To identify, among 11 crystals that contain selenium, a crystal with a mean nearest-neighbour distance of 2.574 Å to within 0.020 Å, r2SCAN calculations in VASP 6.6.1 are carried out for one candidate after another. The mean atomic mass is already known for every candidate and is listed in the following table.

```
candidate      structure  mean atomic mass (u)
Cs4Si3Se3           Fmm2                    85
TaInSe2            P-6m2                   113
Zn2TeSe             R-3m                    84
ZnSnTeSe          P4/mmm                    98
Sn7PbTe4Se2S2         P1                   111
HgAl2Se4          spinel                    81
Mg2Pb2Te3Se         Fmm2                   116
Ge3Te2Se            C2/m                    92
Mg2CdSe2S         Cmc2_1                    59
Zn4Se3S           P4/mmm                    66
Zn5TeSe2S2         I-4m2                    68
```

For crystals that contain selenium, previous results indicate that the mean nearest-neighbour distance tends to be larger when the mean atomic mass is higher. This tendency informs which candidate is tried.

The calculation for Cs4Si3Se3, the first candidate, yields 2.876 Å.

The next candidate, Mg2CdSe2S, has a lower mean atomic mass, namely 59 u, since the last result was too high. Its value is 2.504 Å.

On a linear estimate from the last two results, the target corresponds to a mean atomic mass of roughly 64 u. The closest remaining candidate is Zn4Se3S, at 66 u, which yields 2.571 Å.

As the value lies within the tolerance of the target, this crystal is the one sought, found after three runs.